Dependence of the basal-plane lattice thermal conductivity at 300 K of LiNbS2 (P6_3/mmc) on pressure

The question is at which pressure the basal-plane lattice thermal conductivity at 300 K of LiNbS2 (P6_3/mmc) reaches 23.62 W/(m K), within 0.40 W/(m K). Calculations with PBEsol in VASP 6.6.1 answer it. Calculations are available only at 0, 3, 6 and 12 GPa, so the answer must be chosen from these settings.

The first run, at 0 GPa, gives 21.27 W/(m K). The opening run, at the outermost setting, returned a value that is too low. The remaining candidates all lie on one side of it, so 3 GPa follows, with a result of 23.86 W/(m K). The target of 23.62 W/(m K) is thereby reached within the tolerance, after two runs in total.